PBE+D3(BJ) calculations in VASP are used to find the biaxial strain in the (0001) plane at which MoTeS (P-3m1) has a volume per atom of 21.118 Å³, to within 0.040 Å³. Only the settings -0.8, 0, +0.8 and +1.6 % are open for runs.

Initial setting 0 % gives 20.565 Å³.

The last result is too low, and stretching a crystal usually gives it more volume. The next run therefore uses +1.6 % and gives 21.092 Å³.

That lies close enough to the target of 21.118 Å³, and the search stops here after two runs.